This memo reports a search among 8 crystals of space group F-43m for one with a maximum atomic spin moment of 1.242 μB, to within 0.060 μB. Candidates are calculated one after another with PBEsol using FLEUR MaX-R8.1. Structures used here had been relaxed beforehand with r2SCAN. The table below lists the density of states near the Fermi level of each candidate, taken from earlier calculations.

```
candidate  DOS within 0.2 eV of the Fermi level (states/eV per atom)
Fe2CoSn                                                         0.74
Fe2CoPb                                                         0.86
Fe2PtSn                                                         0.57
GaFe2Co                                                         0.87
Fe2CoSi                                                         0.41
Fe2CoGe                                                         0.53
Fe2NiSn                                                         0.77
Ni2CuAg                                                         1.30
```

Within crystals of space group F-43m, the density of states near the Fermi level and the maximum atomic spin moment have tended to move in opposite directions: those with a higher density of states near the Fermi level mostly have a smaller maximum atomic spin moment. This informs the choice.

Run 1: Fe2CoGe, with 2.671 μB. Next, GaFe2Co, picked for its higher density of states near the Fermi level of 0.87 states/eV per atom because the last value was too high. It returns 2.578 μB. With the result too high, the search moves to Ni2CuAg, whose density of states near the Fermi level is 1.30 states/eV per atom, a higher value. It yields 0.285 μB. After three runs, the search ends without a candidate. The guiding rule and the data collected place the required density of states near the Fermi level between 0.87 states/eV per atom and 1.30 states/eV per atom, and no remaining untried candidate lies there. Closest result: Ni2CuAg, with 0.285 μB.